Among 14 crystals of four elements, we look for a mean nearest-neighbour distance of 2.970 Å, to within 0.040 Å, running PW91 in SIESTA 5.4.2 for one candidate after another. Known values of mean atomic mass for the candidates are as follows.

```
candidate,structure,mean atomic mass (u)
Cs2HgPdI6,I4/mmm,133.42
LiSbSeS,Pm,59.93
La4Se3S2O2,Amm2,80.79
ZrHfCN,P2_1/m,73.93
Ti2Pb2SO5,Amm2,62.22
CaZrAl2O6,P4/mmm,28.13
ZrTaAlC3,C2/c,55.86
Sr6AlGaN6,P-6,50.46
BaZrAl2O6,P4/mmm,37.85
Sc2AlInO6,R3,32.77
ScAl2GaN4,Pm,28.08
Cs2Sn2Br3Cl3,Amm2,84.93
Sr2TaBiO6,P4/mmm,66.12
HfV2WN2,P4mm,82.04
```

Among crystals of four elements, earlier results show that a higher mean atomic mass mostly goes with a larger mean nearest-neighbour distance, and the choice follows this.

For HfV2WN2, the first candidate, the mean nearest-neighbour distance is 2.119 Å.

Since the result falls short of the target, Cs2HgPdI6 follows, with a higher mean atomic mass of 133.42 u, and yields 3.042 Å.

Above target, so the search moves to a lower mean atomic mass: Cs2Sn2Br3Cl3 at 84.93 u gives 2.994 Å.

The search ends here, after three runs: this crystal meets the target, 2.970 Å.